The aim was to find the biaxial strain in the (11-20) plane at which the density of Pb2SeS (R-3m) reached 7.975 g/cm³, within 0.010 g/cm³. This was determined by calculations with PET-OMAD-S in UPET. No settings other than 0, +1, +2 and +3 % could be used for the runs.

Starting at 0 %, the calculation gave a value of 8.063 g/cm³. The current value was too high, and because stretching a crystal usually lowers its density, the search turned to the side this implied. At +2 % the result was 7.880 g/cm³. Drawing a straight line through the two most recent results gave an estimate of about +1.0 %. At +1 %, the nearest setting available, the value was 7.970 g/cm³. The value was within the tolerance, so the search concluded after three runs.

All runs from the preceding account are collected in the table below, in chronological order.

\begin{tabular}{lr}
\hline
strain (\%) & density (g/cm³) \\
\hline
0 & 8.063 \\
2 & 7.880 \\
1 & 7.970 \\
\hline
\end{tabular}